## Tuning the density of SiC (zinc blende) through the pressure

The question was at which pressure the density of SiC (zinc blende) reached 3.26 g/cm³, within 0.01 g/cm³. We answered it with PBEsol+D3(BJ) calculations in GPAW. Runs were possible only at 0, 5, 10 and 15 GPa.

At 5 GPa, the first run gave 3.33 g/cm³. We had a value that was too high. The physics was clear: pressure raises the density. So 0 GPa came next. Its result was 3.26 g/cm³. The run at 0 GPa gave 3.26 g/cm³ and met the target. We stopped after two runs.